Which of 8 crystals of four elements has a Young's modulus of 93.0 GPa, within 6.0 GPa? We calculate the Young's modulus one candidate at a time with SevenNet-0 in SevenNet 0.13.0. The table below lists the mean nearest-neighbour distance of each candidate from earlier calculations.

\begin{tabular}{lrr}
\hline
candidate & structure & mean nearest-neighbour distance (Å) \\
\hline
Sc3Zn2AlO8 & R-3m & 2.0036 \\
ZrHfSnO6 & P3m1 & 2.2053 \\
In2Ag2SeS3 & C2 & 2.5424 \\
ZrHfGe2O8 & Cm & 1.8565 \\
Sr2CoNiO5 & P4/mmm & 2.0355 \\
Gd2GaAu2Sb & P-6m2 & 2.8550 \\
TaWMoP3 & R3 & 2.4689 \\
Al2In4Sb5P & P3m1 & 2.7231 \\
\hline
\end{tabular}

Among crystals of four elements, a larger mean nearest-neighbour distance mostly goes with a lower Young's modulus, according to earlier results. This guides which candidate we try.

First comes In2Ag2SeS3, with a result of 31.8 GPa. We need a higher result, so we take ZrHfSnO6, with a smaller mean nearest-neighbour distance of 2.2053 Å. The calculation gives 225.8 GPa. A straight line through the last two results puts the target at a mean nearest-neighbour distance of about 2.4361 Å. Of the crystals left, TaWMoP3 comes nearest, with 2.4689 Å. It gives 176.8 GPa. After three runs, no remaining candidate has a mean nearest-neighbour distance between 2.4689 Å and 2.5424 Å, which is where the results and the search rule put the wanted crystal. The closest result comes from In2Ag2SeS3, with 31.8 GPa.